### Protocol: finding a chosen formation energy within a set of crystals that contain hafnium

Which of 8 crystals that contain hafnium has a formation energy of -1.23 eV/atom, within 0.04 eV/atom? The formation energy is calculated for one candidate at a time with PBE in GPAW.

The table below summarises the mean nearest-neighbour distance for each candidate, taken from earlier calculations.

```
candidate          mean nearest-neighbour distance (Å)
Hf2CrN3 (P-3m1)                                   2.19
HfTiTa2Si4 (Pmm2)                                 2.70
Hf2ZnGeP4 (I-4)                                   2.46
HfTiGe2 (Amm2)                                    2.66
HfTi2CN2 (P3m1)                                   2.17
HfSi4Ge6Sn (C222)                                 2.47
Hf3Si3N8 (Imm2)                                   1.89
BaHfO2 (R3m)                                      2.18
```

Among crystals that contain hafnium, a larger mean nearest-neighbour distance has mostly gone together with a higher formation energy in earlier results. The search uses this as a guide.

Hf2ZnGeP4 is calculated first, and its formation energy is -0.33 eV/atom. Because the last result exceeds the target, HfTi2CN2 is taken next for its smaller mean nearest-neighbour distance of 2.17 Å. Its result is -1.42 eV/atom. Assuming a linear relation through the last two results, the target corresponds to a mean nearest-neighbour distance of about 2.22 Å. The remaining candidate closest to this is Hf2CrN3, with a mean nearest-neighbour distance of 2.19 Å, and it yields -1.24 eV/atom. The deviation is within the tolerance. The crystal sought has therefore been found after three runs.